Out of 9 lutetium-doped crystals, we look for one with a change in volume per atom of 1.159 %, within 0.100 %, and compute the change in volume per atom one candidate at a time with PBEsol in the unnamed code. Earlier calculations already give the distance to the site's neighbours of each candidate, so we list them here.

```
candidate  crystal structure                      defect  mean distance to neighbours (Å)
YTaO4                   C2/c  Lu-doped, cell of 24 atoms                           2.3200
ScZrAgSe4               Imma  Lu-doped, cell of 28 atoms                           2.7712
ScSbO4                   I-4  Lu-doped, cell of 48 atoms                           2.0547
LaInPd2             P6_3/mmc  Lu-doped, cell of 32 atoms                           2.9975
Ca3NbO4                Pm-3m  Lu-doped, cell of 32 atoms                           2.2511
Nb                       bcc  Lu-doped, cell of 32 atoms                           2.9268
YGe3                    Cmcm  Lu-doped, cell of 32 atoms                           2.9687
YB4                   P4/mbm  Lu-doped, cell of 40 atoms                           2.7880
ThTiB4                  Cmmm  Lu-doped, cell of 24 atoms                           2.8506
```

For lutetium-doped crystals, earlier results tell us something useful: when the distance to the site's neighbours is larger, the change in volume per atom is mostly smaller. So we let the distance to the site's neighbours steer the search.

The first candidate is Lu-doped YTaO4, which gives -0.773 %. That is too low, so we pick a crystal with a smaller distance to the site's neighbours: Lu-doped ScSbO4, at 2.0547 Å, which gives 1.251 %. That matches what we want, so this crystal is our answer.